Matching a required electron affinity within films with (11-20) faces

We search 14 films with (11-20) faces for an electron affinity of 4.373 eV within 0.070 eV, running WC in GPAW on one candidate after another. A prior PBE relaxation fixes the structures used here.

The following table gives the band gap of the candidates, taken from earlier calculations.

```
candidate          crystal structure    film  band gap (eV)
LiNbO3(11-20)                    R3c  10.4 Å          3.104
Ga3SbAsP(11-20)                 P3m1   4.1 Å          1.406
LiYNCl(11-20)                    R3m   7.0 Å          1.998
CdSiN2(11-20)                    R3m   9.5 Å          0.333
GaInBiAs(11-20)                  R3m   8.9 Å          0.492
GaAlN2(11-20)                    R3m   6.3 Å          1.980
InBBiAs(11-20)                   R3m   8.3 Å          0.456
Li2HfF6(11-20)                 P-31m  10.1 Å          4.478
PbSb2O6(11-20)                 P-31m   5.4 Å          2.371
In2CS(11-20)                     R3m   5.8 Å          0.356
AlGaSbP(11-20)                   R3m   8.3 Å          0.954
In2AsP(11-20)                   P3m1   4.3 Å          1.931
GeSn2Te2Se(11-20)               P3m1   6.5 Å          0.629
In2PN(11-20)                    P3m1   9.7 Å          0.332
```

The choice draws on earlier results for films with (11-20) faces: where the band gap is larger, the electron affinity is mostly smaller. Starting with LiYNCl(11-20), we obtain 1.660 eV. That is too low, so the next candidate has a smaller band gap: In2PN(11-20), at 0.332 eV. It gives 4.720 eV. A linear estimate places the target at about 0.521 eV in band gap, so we run GaInBiAs(11-20), whose band gap of 0.492 eV is nearest. The result is 3.999 eV. The result falls short of the target. We move to a smaller band gap and take CdSiN2(11-20) (0.333 eV), which yields 4.753 eV. To bring the value down, we pick a crystal with a larger band gap, InBBiAs(11-20) at 0.456 eV. It gives 3.953 eV. To raise the value, we pick a crystal with a smaller band gap, In2CS(11-20) at 0.356 eV. It gives 4.349 eV. The target of 4.373 eV is met by In2CS(11-20) at 4.349 eV. The search takes six runs.